A target mean nearest-neighbour distance among crystals of space group P1

We ask which of 10 crystals of space group P1 has a mean nearest-neighbour distance of 1.8844 Å, within 0.0300 Å. We compute the mean nearest-neighbour distance for one candidate at a time with SevenNet-l3i5 in SevenNet. For guidance, the known mean atomic mass of each candidate appears below.

| candidate | mean atomic mass (u) |
|---|---|
| ScAl5WO12 | 29.25 |
| Mg4Zr2SiGeN8 | 30.78 |
| Al2GaInSbN3 | 50.29 |
| Al2GaInSbP3 | 56.65 |
| Ga2CuAgTe2SeS | 84.64 |
| AlGa2In2Sb5 | 100.49 |
| Ni4SbAsP2S4 | 51.80 |
| Si3GeN4O2 | 24.49 |
| Al2GaInSbAs3 | 73.13 |
| In10SbAs6P3 | 90.62 |

The choice of candidates follows a trend in earlier results for crystals of space group P1. There, a higher mean atomic mass mostly comes with a larger mean nearest-neighbour distance. The first candidate is AlGa2In2Sb5. Its mean nearest-neighbour distance comes out as 2.7265 Å. This exceeds the target. The next candidate has a lower mean atomic mass. We choose Mg4Zr2SiGeN8, with 30.78 u, which yields 1.9421 Å. A linear estimate from the last two results suggests a mean atomic mass near 25.65 u. The closest remaining candidate is Si3GeN4O2, with 24.49 u. Its result is 1.6899 Å. A straight line through the last two results puts the target at a mean atomic mass of about 29.34 u. Among the remaining candidates, ScAl5WO12 comes nearest, at 29.25 u. It gives 1.8971 Å. The search is complete after four runs, as this crystal meets the target within the tolerance.